A search among crystals of space group R3 for a given band gap

This search goes through 13 crystals of space group R3 to find one with a band gap of 6.405 eV within 0.200 eV. The calculations use PBE0@PBE in GPAW, one crystal at a time. The geometries were taken from an earlier relaxation with PBEsol. For all candidates, the mean atomic mass is known in advance. The values are as follows.

```
candidate,mean atomic mass (u)
HfZn2PbO6,61
Ga3InO6,42
AlBi3O6,75
KLiTaNbS6,51
Mg2GeSnO6,34
Li7SbO6,19
Au6AsPS6,106
Li7NbO6,17
LiNb2HO6,29
ZnCdSn2O6,51
Mg3SeS2,36
Al2GaInO6,33
Ba2SrAl3Si3H3,44
```

Earlier results for crystals of space group R3 show that those with a higher mean atomic mass mostly have a smaller band gap. This guides the choice of the next candidate.

1. We start with Au6AsPS6, which gives 2.909 eV.
2. Since the value is too low, the next candidate is KLiTaNbS6, with a lower mean atomic mass of 51 u. Its result is 1.950 eV.
3. This does not follow the rule of thumb: KLiTaNbS6 takes the result away from the target. Other factors besides the mean atomic mass play a part, and the search goes on. Since the value is too low, the next candidate is Li7NbO6, with a lower mean atomic mass of 17 u. Its result is 6.530 eV.

Since this is within the tolerance of the target, no further crystals need to be examined.